Which biaxial strain in the (001) plane brings the band gap of Al5As4P (I-4) to a set value

For Al5As4P (I-4), the band gap is to be brought to 2.001 eV, within 0.020 eV, by choosing the biaxial strain in the (001) plane. Calculations with HSE06@PBE in GPAW at different settings settle the question. The calculations use crystal structures that had already been relaxed with another method, PBEsol. Here the available settings are -4.5, -3, -1.5 and 0 %, and results exist for no others.

We begin at 0 % and obtain 2.120 eV. We started at one end of the available settings, and the value there is too high. Only the settings on the opposite side can help, so the next run uses −1.5 % and yields 1.993 eV. Since this lies within the tolerance of the target value, we stop here, having made two runs in total. Interpolating between the runs, we estimate that a value of exactly 2.001 eV would lie at about −1.41 %.